In2BiSb (R3m): mean nearest-neighbour distance controlled by biaxial strain in the (0001) plane

We look for the biaxial strain in the (0001) plane that brings the mean nearest-neighbour distance of In2BiSb (R3m) to 2.8522 Å, within 0.0010 Å, using PBEsol calculations in VASP 6.6.1. Only the settings -1.6, -0.8, 0, +0.8 and +1.6 % are available for runs.

At 0 % the first run gives 2.8485 Å. +0.8 % is chosen next, because the value is too low and stretching a crystal usually moves its atoms apart. It gives 2.8560 Å. The search ends without a match. Between 0 % and +0.8 % the result passes through 2.8522 Å, but neither run falls within the tolerance. 0 % comes closest with 2.8485 Å, and a straight line between the two results suggests about +0.39 %.